Search over share of Al replaced by Ga for a target effective electron mass of Al2InN3 (Cmc2_1)

Calculations with PBE, performed in VASP 6.6.1, were used to establish at which share of Al replaced by Ga the effective electron mass of Al2InN3 (Cmc2_1) came to 0.15 mₑ within a tolerance of 0.01 mₑ. These calculations were performed on structures relaxed in advance with PBEsol. Only the settings 0, 25, 50, 75 and 100 % were accessible to the calculations.

At 100 %, the initial calculation yielded 0.11 mₑ. Since the first run already lay at an end of the range and fell below the target, the remaining choices lay on a single side. The search moved to 50 %, where the result was 0.19 mₑ. Drawing a straight line through the two most recent results gave an estimate of about 75 %. At 75 %, the nearest setting available, the value was 0.15 mₑ. This met the target of 0.15 mₑ within the tolerance, and no further runs were made.